# Adjustment of biaxial strain in the (100) plane to set the strain normal to the plane of ScAlGa2O6 (Cm)

The strain normal to the plane of ScAlGa2O6 (Cm) was to be brought to −0.693 %, within 0.200 %, by choice of the biaxial strain in the (100) plane. The runs used MACE-MPA-0 in MACE 0.3.16. The set of settings was fixed in advance at -1.5, -0.75, +0.75 and +1.5 %, so runs could be made at these values only.

A first run at −1.5 % gave 1.958 %. Because a crystal that is stretched in a plane usually gets thinner across it and the value so far was too high, the setting −0.75 % was tried next. It gave 0.882 %. A linear estimate from the last two runs put the target at about +0.35 %. The run was made at +0.75 %, the nearest available, and gave −0.750 %. The value lay within the tolerance, which ended the search.